One candidate at a time, PET-OMat-S calculations in UPET 0.3.1 give the Debye temperature of 12 crystals of four elements, until one reaches 154.4 K within 20.0 K. For each candidate, the mean nearest-neighbour distance is already known from previous calculations:

```
candidate,structure,mean nearest-neighbour distance (Å)
Y3Sc2AlN6,P2/m,2.2763
NbCuRhRu,P4mm,2.6449
TaW2Mo2C5,P-6m2,2.2000
NiCuAgSn,Pmm2,2.6759
ZrTi2MoC4,C2/m,2.1789
ZnCd5Se4S2,P3m1,2.5865
AlGa2InS6,R3,2.4242
MgBe3HgS5,R3m,2.1790
CdPb3Te3Se,Pmmm,3.1231
SrCoNO2,P4/mmm,2.0668
NbV2SnO8,Immm,2.0043
TiNbCoSi2,I-4m2,2.4400
```

For crystals of four elements, previous calculations show a trend: as the mean nearest-neighbour distance rises, the Debye temperature mostly falls. A larger mean nearest-neighbour distance therefore suggests a lower Debye temperature.

First comes NbCuRhRu, whose Debye temperature is 360.7 K.

Since the value exceeds the target, CdPb3Te3Se follows, with a larger mean nearest-neighbour distance of 3.1231 Å. It yields 164.9 K.

This result lies within the tolerance, which identifies the crystal being searched for.